### Ionisation energy of films that contain phosphorus: screening for a target value

Task: among 14 films that contain phosphorus, find one with an ionisation energy of 7.455 eV ± 0.100 eV. Candidates are calculated one by one with PBEsol in the unnamed code. Earlier calculations give the mean nearest-neighbour distance of all candidates. They are collected in the following table.

| candidate | crystal structure | film | mean nearest-neighbour distance (Å) |
|---|---|---|---|
| AlIn4Sb2P3(010) | R3m | 6.4 Å | 2.54 |
| CdSiP2(110) | I-42d | 10.0 Å | 2.30 |
| Ga3Bi2P(100) | Imm2 | 4.2 Å | 2.44 |
| AlGaSbP(11-20) | R3m | 8.3 Å | 2.43 |
| Rh4As3PTe4(001) | – | 12 Å, P at the surface | 2.45 |
| BeSnP2(110) | – | 10 Å, P at the surface | 2.23 |
| In2TlP3(11-20) | P3m1 | 6.3 Å | 2.54 |
| AlP(110) | zinc blende | 17.4 Å | 2.35 |
| YPO4(110) | I4_1/amd | 9.7 Å | 1.67 |
| PaSbP(100) | – | 9 Å, P at the surface | 2.81 |
| BaNaP(10-10) | P-62m | 13.6 Å | 3.01 |
| Sr2ZnAsP(110) | Cmc2_1 | 4.1 Å | 2.56 |
| Al3In3SbAs3P2(10-10) | P31m | 12.4 Å | 2.46 |
| AlGaIn3P5(010) | Cm | 6.0 Å | 2.41 |

The selection was guided by earlier results for films that contain phosphorus, according to which those with a larger mean nearest-neighbour distance mostly have a lower ionisation energy. The search begins with BaNaP(10-10), which gives 2.419 eV. This is too low, so a crystal with a smaller mean nearest-neighbour distance is taken next: YPO4(110), with 1.67 Å. It gives 7.424 eV. The crystal sought is therefore this one. No further candidates were examined.